### Screening crystals that contain rubidium by band gap

The question is which of 13 crystals that contain rubidium has a band gap of 6.75 eV, within 0.20 eV. We calculate the band gap one candidate at a time with HSE06@PBE in GPAW. Before these calculations, the structures were relaxed with a different method, PBEsol. The table gives the mean atomic mass of each candidate, which is known in advance.

\begin{tabular}{lr}
\hline
candidate & mean atomic mass (u) \\
\hline
Rb4Cl3F (Pm-3m) & 58 \\
Rb4PdPtC4 (P-3m1) & 69 \\
Rb2KNaS6 (Cm) & 43 \\
RbHS (P2\_1/m) & 40 \\
RbNaSeO4 (P-3m1) & 36 \\
Rb2PtH6 (Fm-3m) & 41 \\
RbNaMgF4 (P4/mmm) & 30 \\
RbC2N3 (Pbcm) & 25 \\
RbH (rock salt) & 43 \\
CsRbLiInCl6 (F-43m) & 55 \\
RbYS2 (R-3m) & 60 \\
RbLiTa2O6 (Fm-3m) & 55 \\
CsRbSiI5Br (Imm2) & 107 \\
\hline
\end{tabular}

Earlier results for crystals that contain rubidium show that a higher mean atomic mass mostly goes with a smaller band gap. We use that to guide the choice.

Starting with RbYS2, we get a band gap of 3.33 eV.

Since the value is too low, we try RbNaMgF4, which has a lower mean atomic mass of 30 u. Result: 7.21 eV.

From the last two runs, a linear estimate suggests a mean atomic mass near 34 u. RbNaSeO4 is closest among the rest at 36 u, and it comes out at 5.58 eV.

Summary of where the search ended: after three runs, the results and the guiding rule point to a mean atomic mass between 30 u and 36 u. None of the candidates we have not yet tried sits in that window. For reference, the nearest value we found was 7.21 eV, for RbNaMgF4.